Here we search among 11 crystals that contain nitrogen for a crystal with a mean nearest-neighbour distance of 2.168 Å, give or take 0.020 Å. Each candidate is calculated separately with optB88-vdW in CP2K. For each candidate the mean atomic mass is known in advance, as the following table shows.

```json
[
  {"candidate": "AlB3P2N2 (Pmm2)", "mean atomic mass (u)": 18.67},
  {"candidate": "Hf2Ti2BrN4Cl3 (Pm)", "mean atomic mass (u)": 57.92},
  {"candidate": "ZrV2N3 (P-3m1)", "mean atomic mass (u)": 39.19},
  {"candidate": "NbN (rock salt)", "mean atomic mass (u)": 53.46},
  {"candidate": "B2PN (P-6m2)", "mean atomic mass (u)": 16.65},
  {"candidate": "ScInN2 (P3m1)", "mean atomic mass (u)": 46.95},
  {"candidate": "TcN (NiAs type)", "mean atomic mass (u)": 55.50},
  {"candidate": "InB3N4 (Imm2)", "mean atomic mass (u)": 25.41},
  {"candidate": "TaNbN2 (P-3m1)", "mean atomic mass (u)": 75.47},
  {"candidate": "HfNCl (Pmmn)", "mean atomic mass (u)": 75.98},
  {"candidate": "ZrTi3N4 (R-3m)", "mean atomic mass (u)": 36.36}
]
```

Earlier results for crystals that contain nitrogen show that those with a higher mean atomic mass mostly have a larger mean nearest-neighbour distance as well, and we can use this to guide our choice.

1. Our first choice is InB3N4. Its mean nearest-neighbour distance turns out to be 1.530 Å.
2. This is too low, so we next try a crystal with a higher mean atomic mass: TaNbN2, whose mean atomic mass is 75.47 u. It gives 2.227 Å.
3. Since the result is too high, the next candidate should have a lower mean atomic mass. Hf2Ti2BrN4Cl3, at 57.92 u, gives 2.205 Å.
4. The result is too high. Following our rule, we turn to TcN, which has a lower mean atomic mass of 55.50 u, and obtain 2.163 Å.

With this result we have found the crystal we were after, and no further calculations are needed. In total, the search for 2.168 Å took four runs.